**Finding a target lattice parameter c for Ru2W3Mo (Amm2) by varying the pressure**

Here we search for the pressure that gives Ru2W3Mo (Amm2) a lattice parameter c of 11.992 Å, with a tolerance of 0.009 Å, by running PBEsol calculations in SIESTA 5.4.2. Runs are available at 0, 4, 8 and 16 GPa and at no other settings.

We start at 0 GPa and get 12.042 Å.

The result is too high, and pressure usually shortens the lattice parameters. Following that, we choose 8 GPa for the next run and obtain 11.937 Å.

Drawing a straight line through the last two results, we expect the target near 3.8 GPa. We run at 4 GPa, the closest setting we can use, and get 11.988 Å.

This lies within the tolerance, so we are done.